There are 11 crystals of space group C2 to choose from, and the one wanted has a formation energy of −0.94 eV/atom, to within 0.08 eV/atom. Its formation energy is found by calculations with PBEsol in VASP 6.6.1, done for one candidate after another. From previous calculations, the volume per atom is known for all of the candidates. These values are collected in the table.

\begin{tabular}{lr}
\hline
candidate & volume per atom (Å³) \\
\hline
LuSbAs & 23.0 \\
CdSi2GeO7 & 10.9 \\
CsCuH2O2 & 17.6 \\
Nb6As5P & 16.9 \\
Al2Ag2SeS3 & 21.5 \\
Si2SeS3 & 22.6 \\
CdGe2SnO7 & 13.0 \\
K4ZrHfF12 & 14.2 \\
Al2GaIn3Sb4As2 & 23.4 \\
Sn2SeS3 & 28.3 \\
Si4GeSnO12 & 13.6 \\
\hline
\end{tabular}

Earlier results for crystals of space group C2 show that those with a larger volume per atom mostly also have a higher formation energy. This was used to guide the choice of candidates.

Starting with Si4GeSnO12, the formation energy comes out as −2.42 eV/atom.

The result lies below the target, so Al2Ag2SeS3 is tried next, as its volume per atom is larger (21.5 Å³). It gives −0.71 eV/atom.

The result lies above the target, so CsCuH2O2 is tried next, as its volume per atom is smaller (17.6 Å³). It gives −0.99 eV/atom.

With this value inside the tolerance, this crystal is the one that was looked for.